Locating a crystal with a specified bulk modulus among crystals that contain nitrogen

The aim is to find, among 13 crystals that contain nitrogen, one with a bulk modulus of 177.0 GPa within 10.0 GPa. Candidates are calculated one by one using MACE-MPA-0 in MACE 0.3.16. Earlier calculations give the following values of volume per atom for the candidates.

| candidate | structure | volume per atom (Å³) |
|---|---|---|
| Sc3InN4 | C2/m | 11.8 |
| TaWMoN3 | R3 | 10.3 |
| MgGa2SnN4 | Pm | 13.1 |
| Mn8CN | Fm-3m | 10.6 |
| Hf3V2N5 | R-3m | 10.5 |
| LuTaN2 | P6_3/mmc | 11.5 |
| Ti4WMo3C4N4 | P3m1 | 10.2 |
| Sc2InN3 | Immm | 11.9 |
| Ta2WMoN4 | Pmm2 | 10.4 |
| ZrTa2N3 | C2/m | 11.4 |
| In3AsPN | P3m1 | 23.6 |
| Sc4AlInN6 | Cmmm | 11.3 |
| AlGa7As5N3 | Cm | 18.7 |

The search draws on a trend seen in earlier results for crystals that contain nitrogen, where a larger volume per atom mostly comes with a lower bulk modulus.

First, Ta2WMoN4 is calculated, giving 430.3 GPa. Too high. The next choice is AlGa7As5N3, whose volume per atom of 18.7 Å³ is larger, and it yields 70.2 GPa. As the value falls short of the target, a crystal with a smaller volume per atom is chosen next. This is MgGa2SnN4, at 13.1 Å³, and the result is 126.6 GPa. Too low. The next choice is ZrTa2N3, whose volume per atom of 11.4 Å³ is smaller, and it yields 303.8 GPa. Linear estimate for the volume per atom at the target: about 12.6 Å³. Nearest remaining candidate: Sc2InN3, at 11.9 Å³, giving 172.9 GPa. This is the crystal the search was looking for, so it ends here.